A sequence of runs with LDA in the unnamed plane-wave code is carried out to identify the isotropic strain at which the energy above the undeformed crystal of ZnS (wurtzite) equals 36 meV/atom within 2 meV/atom. The settings considered here are restricted to +0.6, +1.2, +1.8, +2.4 and +3 %.

Starting at +1.2 %, the calculation gives 6 meV/atom. It is known that the energy rises as the crystal is deformed further. With the current value too low, the calculation was therefore repeated at +2.4 %, which yielded 24 meV/atom. Since the target was approached but not reached, the setting is moved further, to +3 %, resulting in 37 meV/atom. The result is therefore sufficiently close to the target of 36 meV/atom, and no further runs were needed.